Tuning the transverse strain of ZrRuMo4N6 (P3m1) by strain along [1-100] under uniaxial stress

Using VASP with PBE, we searched for the strain along [1-100] under uniaxial stress that brought the transverse strain of ZrRuMo4N6 (P3m1) to -0.3 %, within a tolerance of 0.1 %. Only the settings -2, -1, +1 and +2 % were available for the calculations.

A first calculation was performed at -1 % and yielded 0.3 %.

The next step followed from the fact that a crystal that is stretched in one direction usually shrinks across it. Given that the value so far was too high, +1 % was evaluated and produced -0.3 %.

With this value within the tolerance, the search ended.